## Finding the biaxial strain in the (110) plane that gives LiZnN (half-Heusler) a chosen volume per atom

The task: find the biaxial strain in the (110) plane at which the volume per atom of LiZnN (half-Heusler) comes to 9.80 Å³, within 0.02 Å³. The runs use PBEsol in VASP 6.6.1. Only a limited set of settings is available. It consists of -0.8, 0, +0.8 and +1.6 %.

The first run, at 0 %, gives 9.56 Å³. We know that stretching a crystal usually gives it more volume. The current value is too low. This points to +0.8 % as the next setting. The result is 9.67 Å³.

By a straight line through the last two points, the target lies at about +1.75 %. The run at +1.6 %, the nearest setting, gives 9.79 Å³. The result matches 9.80 Å³ within the tolerance. We stop here.